### Locating the biaxial strain in the (0001) plane at which Ni2Ge (P6_3/mmc) reached the desired mean nearest-neighbour distance

For Ni2Ge (P6_3/mmc), the aim was to find the biaxial strain in the (0001) plane at which the mean nearest-neighbour distance came to 2.379 Å, to within 0.002 Å. This was done by calculations with PET-MAD-S 1.6, using UPET 0.3.1. Calculations could be performed at -2, -1, 0, +1 and +2 %, and at these settings alone.

The value obtained in the first run, at 0 %, was 2.369 Å. Because stretching a crystal usually moves its atoms apart, and the value up to this point was too low, +2 % was taken as the next setting. It yielded 2.390 Å. A straight line through the two most recent runs met the target at roughly +1.0 %. Since +1 % was the nearest available setting, it was taken next. It gave 2.379 Å. With this value inside the tolerance, the search was complete after three runs.